The search covers 11 crystals that contain phosphorus. The goal is a minimum optical phonon frequency of 61 cm⁻¹, within 4 cm⁻¹. One by one, candidates get a PET-OMAD-S calculation in UPET. Here are the candidates with their mean atomic mass, which is already known.

```json
[
  {"candidate": "Ta2NbMoP4", "structure": "Pmm2", "mean atomic mass (u)": 84.3},
  {"candidate": "AlIn4As3P2", "structure": "C2", "mean atomic mass (u)": 77.3},
  {"candidate": "B4SbAs2P", "structure": "Pmm2", "mean atomic mass (u)": 43.2},
  {"candidate": "BaCaPI", "structure": "Pmm2", "mean atomic mass (u)": 83.8},
  {"candidate": "Al6SbAsP4", "structure": "C222", "mean atomic mass (u)": 40.2},
  {"candidate": "Na2Mg3P2S", "structure": "P4/mmm", "mean atomic mass (u)": 26.6},
  {"candidate": "Ga7BP8", "structure": "Pm", "mean atomic mass (u)": 46.7},
  {"candidate": "Ba2Hf2P3Cl3", "structure": "P-6m2", "mean atomic mass (u)": 83.1},
  {"candidate": "AlGa3SbP3", "structure": "Pmm2", "mean atomic mass (u)": 56.4},
  {"candidate": "In6SbAs2P3", "structure": "P-4m2", "mean atomic mass (u)": 87.8},
  {"candidate": "Al2InP3", "structure": "Imm2", "mean atomic mass (u)": 43.6}
]
```

The choice follows a trend seen in earlier results for crystals that contain phosphorus. In these crystals, the minimum optical phonon frequency mostly falls as the mean atomic mass rises. A higher mean atomic mass usually means a lower minimum optical phonon frequency.

1. First up is Ga7BP8, with a minimum optical phonon frequency of 78 cm⁻¹.
2. Too high. AlGa3SbP3 has a higher mean atomic mass, namely 56.4 u, so it comes next. It gives 60 cm⁻¹.

That matches the target of 61 cm⁻¹. The search ends here, after two runs.